The objective was a lattice parameter b of 10.6792 Å (tolerance 0.0010 Å) for CaHfTe3 (Pnma), adjusted through the share of Hf replaced by Zr. Runs were done in CP2K with PBEsol. Runs were possible only at 0, 25, 50, 75 and 100 %.

Run one was done at 50 % and gave 10.7011 Å. The result exceeded the target, and a single run did not show which way to go. A second run at 25 % gave 10.6904 Å. The last step went the right way but not far enough, so the next run was at 0 %. It gave 10.6796 Å. The result met the target of 10.6792 Å within the tolerance, so no further runs were made.